Finding the biaxial strain in the (111) plane that gives K2NaAlF6 (Fm-3m) a target band gap

At which biaxial strain in the (111) plane does the band gap of K2NaAlF6 (Fm-3m) come to 9.46 eV, within 0.01 eV? This was determined from HSE06@PBE calculations in GPAW. Prior to these calculations, the geometries were relaxed using another method, PBEsol. It should be kept in mind that calculations are possible at -2.25, -1.5, -0.75 and 0 % and at no other settings.

The first run, at -2.25 %, gives 9.58 eV. A result that is too high at the edge of the range leaves only one direction open. Accordingly, -0.75 % was chosen next, giving 9.46 eV. The result is close enough to the target of 9.46 eV, and two runs were needed in total.